Setting the pressure to obtain a target lattice parameter a for LiBr (wurtzite)

Using GPAW and r2SCAN, we look for the pressure at which the calculated lattice parameter a of LiBr (wurtzite) equals 4.08 Å, allowing a deviation of 0.01 Å. For this task, the runs have been set up at 0, 1.5, 3 and 4.5 GPa and at no other settings.

We begin with a run at 0 GPa, which gives 4.17 Å. Since the value is too high and pressure usually shortens the lattice parameters, there is no need to test settings on the other side. The next run, at 1.5 GPa, produces 4.09 Å. That is close enough to the target of 4.08 Å, and the search stops after two runs.